# Locating a crystal with a set estimated Vickers hardness among crystals that contain phosphorus

This report covers a search among 15 crystals that contain phosphorus for an estimated Vickers hardness of 19.9 GPa within 0.7 GPa. Each candidate is calculated separately with GFN1-xTB in tblite. Starting point: volume per atom per candidate, from earlier calculations.

```
candidate	structure	volume per atom (Å³)
Al3Ga2InAs4P2	P1	22.670
Al5As4P	Imm2	21.577
B7As2P3N2	Imm2	10.546
B3AsP2	Cmc2_1	12.339
AlIn5P6	P-4m2	25.589
Al2InP3	I-4m2	23.086
Al6Ga2As7P	Cm	22.106
Al2AsP	Cm	21.465
AlGa2InAsP3	Pm	23.028
Ga8Sb2As3P3	Pm	24.583
AlGa5As4P2	P1	23.111
Al3Ga2As4P	Imm2	22.346
B6SbAsP4	C222	12.842
Al4GaP5	I-4	21.617
Al4GaInAs2P4	C2	22.449
```

In earlier results for crystals that contain phosphorus, volumes per atom and estimated Vickers hardnesses mostly moved in opposite directions: a larger volume per atom, a lower estimated Vickers hardness. This trend guides the selection here. The first candidate is Al2AsP. Its estimated Vickers hardness comes out as 5.0 GPa. Too low. Moving to a smaller volume per atom, B3AsP2 (12.339 Å³) is calculated and yields 20.4 GPa. This crystal meets the target, and no further candidates need to be checked.